### Screening crystals that contain hafnium for a chosen formation energy

Among 9 crystals that contain hafnium, we seek one whose formation energy is -0.8580 eV/atom, to within 0.0700 eV/atom. Each candidate is calculated in turn with MACE-MPA-0, using MACE. For each candidate, the mean nearest-neighbour distance has already been calculated. The table gives these values.

| candidate | mean nearest-neighbour distance (Å) |
|---|---|
| Hf3TiC2N2 (P4mm) | 2.1916 |
| HfTiNb2N4 (P2/m) | 2.1741 |
| Hf3N2O3 (Cmc2_1) | 2.0699 |
| ZrHf3Si4 (Cmc2_1) | 2.5661 |
| HfNbN (P3m1) | 2.2127 |
| Hf2ZnHgO6 (R3) | 2.0588 |
| HfVCoSi2 (I-4m2) | 2.4423 |
| HfMoSi (Pnma) | 2.5884 |
| HfTaC2 (R-3m) | 2.2600 |

Earlier results for crystals that contain hafnium show that those with a larger mean nearest-neighbour distance mostly have a higher formation energy as well. This guides the choice of the next candidate.

1. We begin with Hf3N2O3, for which the calculation gives -2.8115 eV/atom.
2. The result falls short of the target. We therefore turn to ZrHf3Si4, whose mean nearest-neighbour distance is larger at 2.5661 Å, and obtain -0.8598 eV/atom.

This crystal is therefore the one sought, and the search ends here.